At which pressure does the mean nearest-neighbour distance of Cu2AgSb (F-43m) hit 2.725 Å, within 0.002 Å? We find out by running SCAN calculations in GPAW. The settings available for runs are 0, 2, 4 and 6 GPa, and only those.

Our first run is at 4 GPa. It comes out at 2.739 Å. So far the result is too high. We know that pressure usually brings the atoms closer together, so that points to 6 GPa as the next setting. It gives 2.725 Å. That is inside the tolerance, so the search stops here after two runs.